In this exercise we look for the pressure at which HfTi2NbO8 (Cmm2) has a lattice parameter b of 6.6587 Å, within 0.0050 Å. The calculations are done with PBEsol in VASP. We are restricted to the settings 0, 2.5, 5 and 10 GPa, and no other runs can be performed.

We begin at 0 GPa and obtain 6.6905 Å. So far the value is too high. Since pressure usually shortens the lattice parameters, the next setting should lie on the side that corrects this, and we therefore try 5 GPa, which gives 6.6335 Å. Drawing a straight line through the last two results, we expect the target near 2.8 GPa. We therefore run at 2.5 GPa, the closest setting available, and obtain 6.6612 Å. This falls within the tolerance, and with it the search ends after three runs in all.